Selecting from films that contain indium by electron affinity

The aim is to find which of 9 films that contain indium has an electron affinity of 4.287 eV, to within 0.040 eV. The electron affinity is calculated for one candidate at a time with PBE+D3(BJ) in CP2K 2026.2.

For reference, the table below lists the mean nearest-neighbour distance of every candidate from previous calculations.

| candidate | crystal structure | film | mean nearest-neighbour distance (Å) |
|---|---|---|---|
| In2Si2O7(110) | C2/m | 10.3 Å | 1.733 |
| AlInO3(100) | C2/m | 12.8 Å | 1.855 |
| AlGaInSb3(11-20) | P3m1 | 6.6 Å | 2.704 |
| InP(110) | zinc blende | 10.5 Å | 2.550 |
| In5SbAs2P2(100) | Imm2 | 6.6 Å | 2.621 |
| InAs(110) | zinc blende | 6.5 Å | 2.660 |
| AlGa2In3As3P3(10-10) | P31m | 6.2 Å | 2.447 |
| InN(11-20) | wurtzite | 5.4 Å | 2.123 |
| In2O3(0001) | R-3c | 7.4 Å | 2.094 |

The choice is guided by earlier results for films that contain indium: in these, the electron affinity is mostly smaller where the mean nearest-neighbour distance is larger.

Starting with In2Si2O7(110), the result is 5.317 eV. The value is above the target. The next candidate has a larger mean nearest-neighbour distance: In5SbAs2P2(100), at 2.621 Å, which gives 4.322 eV. This is the crystal that matches 4.287 eV, so the search finishes here.